The target was a maximum zone-centre phonon frequency without LO shift of 101.31 cm⁻¹, with a tolerance of 10.00 cm⁻¹, and the candidates were 11 crystals of space group P4/nmm. Each run used PET-OMAD-S in UPET 0.3.1 and covered a single candidate. The known mean atomic mass of each candidate is given below.

| candidate | mean atomic mass (u) |
|---|---|
| BaCuSF | 63 |
| KLiSe | 42 |
| NaGaSi | 40 |
| SnPbTe2 | 145 |
| BaAuSF | 96 |
| NaZnSb | 70 |
| BaAgSF | 74 |
| LaAgPb2 | 165 |
| CaClF | 32 |
| HfTiN2 | 64 |
| HfSiS | 80 |

Earlier data on crystals of space group P4/nmm showed a higher mean atomic mass mostly paired with a lower maximum zone-centre phonon frequency without LO shift. The next candidate was chosen with this in mind. Starting with BaAgSF, we found a maximum zone-centre phonon frequency without LO shift of 277.28 cm⁻¹. The last value exceeded the target, so SnPbTe2, with its higher mean atomic mass of 145 u, was calculated next, giving 101.57 cm⁻¹. With the value inside the tolerance around the target of 101.31 cm⁻¹, this crystal was the answer, found after two runs.